Which strain along [0001] under uniaxial stress gives Co4Rh (R-3m) the wanted density

I want the strain along [0001] under uniaxial stress at which Co4Rh (R-3m) has a density of 9.990 g/cm³, to within 0.004 g/cm³. To find it, I run PBEsol calculations in VASP. Runs are only possible at 0, +0.5, +1 and +1.5 %.

The first run, at 0 %, gives 10.019 g/cm³.

The result is too high. I know that stretching a crystal usually lowers its density, so the next setting is +1 %. It gives 9.963 g/cm³.

A linear estimate from the last two runs puts the target at about +0.52 %. I use the nearest setting, +0.5 %, and obtain 9.991 g/cm³.

With this I have met the target of 9.990 g/cm³ after three runs.